Target: a mean nearest-neighbour distance of 2.110 Å, within 0.030 Å. The candidates are 13 crystals of three elements. Their mean nearest-neighbour distance is calculated one by one with CHGNet 0.3.0 in the chgnet package. The table below gives the known mean atomic mass of each candidate.

```
candidate	mean atomic mass (u)
Sr2CdPt2 (Immm)	136
Ga2SbAs (P-4m2)	84
Mn3Co2O5 (R-3m)	36
SrScCu10 (P6/mmm)	64
ScInO3 (R3c)	42
Co2RuO4 (Imma)	40
ScInO3 (P6_3/mmc)	42
AlGa2Sb3 (Imm2)	89
ZrHfO4 (P4/mmm)	56
Na2MnO3 (C2/m)	25
ZrSi3O8 (C2/m)	25
SrCO3 (Pnma)	30
TiCrO4 (Pmn2_1)	27
```

The candidates are crystals of three elements. For such crystals of three elements, earlier results link a higher mean atomic mass with a larger mean nearest-neighbour distance in most cases. The choice relies on this link.

The search starts with TiCrO4. The result is 1.891 Å. The result is below the target. So a crystal with a higher mean atomic mass comes next: ScInO3 (R3c), at 42 u. It yields 2.098 Å. This is the crystal sought. The search is complete.